The task is to find the strain along [100] under uniaxial stress at which WMo3O12 (Pm) has an effective electron mass of 0.83 mₑ, within 0.02 mₑ. Calculations with vdW-DF-cx in SIESTA provide the answer. Before these calculations, another method, rVV10, relaxed the structures. You can run the calculation only at -1.5, -0.75, 0, +0.75 and +1.5 %.

You start at -1.5 % and obtain 0.76 mₑ.

The first value is too low, and the setting behind it already lies at the edge of the range. The remaining candidates all lie on one side, and 0 % comes next. It yields 0.93 mₑ.

A straight line through the two latest points meets the target at roughly -0.88 %. At -0.75 %, the nearest setting, the result is 0.83 mₑ.

With this result the search is complete.